**Finding the share of Cd replaced by Zn that gives HgCdTe2 (P3m1) a target lattice parameter c**

Using VASP 6.6.1 at the PBEsol level, we searched for the share of Cd replaced by Zn giving HgCdTe2 (P3m1) a lattice parameter c of 14.8008 Å, within 0.0200 Å. The settings open to us are limited to 0, 25, 50, 75 and 100 %.

Starting at 50 %, we obtain 14.8438 Å. The value lies above the target, so a second point at 0 % was calculated to fix the direction. It gives 15.0655 Å.

Wrong direction: the other side, at 100 %, yields 14.6665 Å. A straight line through the last two runs reaches the target at about 66 %. The nearest available setting is 75 %, which gives 14.7564 Å. 14.8008 Å falls between the results for 50 % and 75 %, two adjacent settings, but neither result is within the tolerance, so no setting qualifies. The best is 50 %, with 14.8438 Å. A straight line between them meets the target at roughly 62 %.